Out of 9 crystals of space group R32, we want the one with a density of 5.98 g/cm³, within 0.20 g/cm³. Calculations use LDA in CP2K 2026.2 and treat one candidate at a time. The table lists the mean atomic mass of the candidates, which is known in advance.

```
candidate,mean atomic mass (u)
ZnSiO3,28.29
GaInS3,56.14
LaAl2BiO6,49.78
SiO2,20.03
GaInSe3,84.29
GaInO3,46.51
Mg3S2,27.41
ScInO3,41.55
AlInS3,47.60
```

For crystals of space group R32, earlier results suggest a simple rule: a higher mean atomic mass usually means a higher density. We let this rule steer the search.

Our first candidate, ZnSiO3, gives 5.41 g/cm³. With the value too low, the next choice is ScInO3, which has a higher mean atomic mass of 41.55 u and gives 5.79 g/cm³. This is the crystal that meets the target of 5.98 g/cm³, so the search is complete.